We look for an effective hole mass of 0.10 mₑ, within 0.01 mₑ, among 9 crystals of space group Imm2. One crystal is calculated at a time. The method is PBEsol, and the program is VASP 6.6.1.

Each candidate has a known band gap from previous calculations. The table shows these values.

<table>
<tr><th>candidate</th><th>band gap (eV)</th></tr>
<tr><td>Al2GaAsP2</td><td>1.333</td></tr>
<tr><td>Mg2Hg3Te5</td><td>0.332</td></tr>
<tr><td>Si3Ge7</td><td>0.413</td></tr>
<tr><td>AlGa4AsP4</td><td>1.363</td></tr>
<tr><td>BaSrMgO3</td><td>1.407</td></tr>
<tr><td>Al2Ga3As2P3</td><td>1.344</td></tr>
<tr><td>Al4GaSb5</td><td>0.905</td></tr>
<tr><td>Al3In2AsP4</td><td>1.352</td></tr>
<tr><td>Al5As4P</td><td>1.293</td></tr>
</table>

For crystals of space group Imm2, earlier data link band gap and effective hole mass. A larger band gap mostly comes with a larger effective hole mass. The search follows this link.

First, Al2GaAsP2 is calculated. It gives 0.26 mₑ. The value is too high. The next crystal, Al5As4P, has a smaller band gap of 1.293 eV. The result is 0.41 mₑ. Al5As4P did not follow the tendency. Its result is further from the target. The band gap is not the whole story, and the search goes on. Since the result is too high, the next candidate should have a smaller band gap. We take Al4GaSb5 (0.905 eV) and get 0.14 mₑ. This is too high. So a crystal with a smaller band gap is next: Si3Ge7, with 0.413 eV. It gives 0.10 mₑ. This crystal is the one that was searched for.